The aim is to find, among 8 crystals of space group Imma, one with a formation energy of -1.244 eV/atom within 0.080 eV/atom. Candidates are calculated one at a time with PBE in Quantum ESPRESSO. Each candidate's mean atomic mass is known beforehand and given in the table.

\begin{tabular}{lr}
\hline
candidate & mean atomic mass (u) \\
\hline
Li2NiP2O7 & 20.5 \\
AlIn & 70.9 \\
AgAu & 152.4 \\
Li2PdP2O7 & 24.5 \\
Li2PtP2O7 & 31.9 \\
GaInCuO4 & 44.6 \\
LiCuAu & 89.2 \\
Ti2CdPb & 103.8 \\
\hline
\end{tabular}

Previous calculations on crystals of space group Imma show a tendency for the formation energy to be higher when the mean atomic mass is higher, and this informs the selection.

First, Ti2CdPb is calculated, giving 0.054 eV/atom.

The result exceeds the target, so the search turns to a lower mean atomic mass. With GaInCuO4, whose mean atomic mass is 44.6 u, the value is -1.244 eV/atom.

This lies within the tolerance of the target, and the crystal is the one looked for. The search ends after two runs.